We search 12 crystals that contain yttrium for a crystal whose band gap is 2.522 eV to within 0.200 eV. Each candidate is calculated separately with r2SCAN, using GPAW 26.7.0. All calculations start from structures previously relaxed with PBEsol. The mean atomic mass of each candidate is already known and is listed below.

```
candidate  structure  mean atomic mass (u)
YN         rock salt                  51.5
CaY2Se4       spinel                  76.3
NaYNi4Si2      P-6m2                  50.4
YIn2N3          Immm                  60.1
YAlGaInO6         R3                  39.6
YBiH2O4           Pm                  45.5
YGa2InO6       P-3m1                  43.9
YScGaN3         Imm2                  40.9
Na3YCl6          R-3                  37.1
YSc3S4         Pm-3m                  44.0
LaYAl2O6         R32                  37.8
Li2LuYF8         I-4                  35.8
```

Earlier results for crystals that contain yttrium show that those with a higher mean atomic mass mostly have a smaller band gap, and we use this to guide the choice.

First, NaYNi4Si2 is calculated, with a result of 0.000 eV. Because the last result is too low, the next choice is YAlGaInO6, a crystal with a lower mean atomic mass (39.6 u). It gives 3.694 eV. From a straight line through the two most recent results, the target corresponds to a mean atomic mass of about 43.0 u. The closest remaining crystal is YGa2InO6 (43.9 u), with a result of 2.533 eV. That is within the tolerance, so the search ends with this crystal.